The question here is at which biaxial strain in the (0001) plane the density of InAg3Au (R3m) reaches 11.850 g/cm³, within 0.020 g/cm³. Calculations with PBEsol in VASP answer it. Keep in mind that we can only run the calculations at -1.5, -0.75, 0, +0.75 and +1.5 %, so the answer has to be one of those settings.

A first run at 0 % gives 11.781 g/cm³. The current result is too low, and stretching a crystal usually lowers its density. Putting those two together, the next setting to try was -1.5 %. It gave 11.922 g/cm³. If the value changed linearly, the target would be reached near -0.73 %. So the next run is at -0.75 %, the nearest setting available, giving 11.854 g/cm³. That is within the tolerance, so the search stops here.